# Finding the right elastic constant C13 among crystals of two elements

This search goes through 11 crystals of two elements looking for an elastic constant C13 of 34.25 GPa (tolerance 1.00 GPa). Each candidate is calculated on its own, using LAK in VASP 6.6.1. Earlier calculations give the mean nearest-neighbour distance for all candidates, collected in this table.

| candidate | structure | mean nearest-neighbour distance (Å) |
|---|---|---|
| AlP | wurtzite | 2.378 |
| InP | wurtzite | 2.588 |
| Si3Ge | P-4m2 | 2.387 |
| Mg3Sb2 | P-3m1 | 2.910 |
| Mg3As2 | P-3m1 | 2.673 |
| GaSb | wurtzite | 2.712 |
| AlSb | wurtzite | 2.711 |
| SiGe | R-3m | 2.417 |
| Si3Sn | P-4m2 | 2.459 |
| GaP | wurtzite | 2.390 |
| AlAs | wurtzite | 2.480 |

Among crystals of two elements, a larger mean nearest-neighbour distance mostly goes with a lower elastic constant C13 in earlier results. We use that to guide the choice.

The first run is Si3Sn, giving 48.12 GPa. The last result is above the target, so the search moves to a larger mean nearest-neighbour distance. AlSb, with 2.711 Å, gives 21.36 GPa. From a straight line through the last two results, we'd want a mean nearest-neighbour distance near 2.590 Å. InP comes nearest (2.588 Å) and gives 34.68 GPa. Good enough. InP comes out at 34.68 GPa, so we stop here after three runs.